# Search over pressure for a target mean nearest-neighbour distance of InAu2 (P6_3/mmc)

The aim is a mean nearest-neighbour distance of 2.74 Å for InAu2 (P6_3/mmc), within 0.01 Å, and the pressure needed for it is determined by calculation (r2SCAN, GPAW 26.7.0). For this question, results can be obtained at 0, 5, 10 and 15 GPa only.

A first run was made at 0 GPa, giving 2.81 Å.

With the value so far being too high, the search is moved towards 10 GPa, because pressure usually brings the atoms closer together. This run gives 2.74 Å.

The result lies within the tolerance of the target, and no further runs are made. In total, two runs were required.